We ask at which share of As replaced by P the lattice parameter b of AlInBiAs (R3m) reaches 4.431 Å within 0.004 Å, and answer this with PBE calculations in GPAW. We compute this quantity only at 0, 33.3, 66.7 and 100 %.

We start at 66.7 % and obtain 4.404 Å. A second run at 33.3 % gives 4.432 Å. It is needed because the first value is too low and one run does not show which way to move.

This result lies within the tolerance, and the search ends. Between the runs, an interpolation gives exactly 4.431 Å at roughly 34.5 %.